The aim is the strain along [100] under uniaxial stress at which Ga2FeMoGe2 (P-4m2) has a volume per atom of 16.069 Å³, within 0.005 Å³. Runs with PET-OMat-S in UPET are used to find it. The available settings are limited to -1.6, -0.8, 0, +0.8 and +1.6 %.

The first run, at +1.6 %, gives 16.139 Å³. It is known that stretching a crystal usually gives it more volume. The value so far being too high, +0.8 % was chosen next and gave 16.112 Å³. By a straight line through the two latest values, the target lies at about -0.47 %. At -0.8 %, the nearest setting, the result is 16.066 Å³. This lies within the tolerance of the target, so the search ends.

The table below lists all runs described above, in the order in which they were made.

| strain (%) | volume per atom (Å³) |
|---|---|
| 1.6 | 16.139 |
| 0.8 | 16.112 |
| -0.8 | 16.066 |